For Li2O (antifluorite), the pressure is sought at which the volume per atom amounts to 7.53 Å³, with a tolerance of 0.02 Å³. Calculations with r2SCAN in VASP serve to find it. The settings open to calculation are restricted to 0, 1.5, 3, 4.5 and 6 GPa.

At 1.5 GPa, the first run yields 7.84 Å³.

Because the current result is too high and pressure lowers the volume per atom, the search proceeds to 4.5 GPa. The value found there is 7.63 Å³.

From a straight line through the two most recent results, the target is expected at about 5.9 GPa. At 6 GPa, the closest setting available, 7.53 Å³ is obtained.

Since this falls within the tolerance, the search is complete, three runs having been made.

The complete set of runs discussed above is given in the table that follows, arranged in the order of execution.

\begin{tabular}{lr}
\hline
pressure (GPa) & volume per atom (Å³) \\
\hline
1.5 & 7.84 \\
4.5 & 7.63 \\
6 & 7.53 \\
\hline
\end{tabular}